At which share of Si replaced by Sn does the volume per atom of SiGe (zinc blende) reach 24.8 Å³, within 0.4 Å³? This section answers the question with AM05 calculations in VASP. Calculations are available only at 0, 25, 50, 75 and 100 %.

Beginning at 25 %, the calculation returns 23.2 Å³. The result lies below the target. To find out which way to move, a second run is made at 50 %, giving 24.9 Å³. This lies within the tolerance, and the search ends after two runs.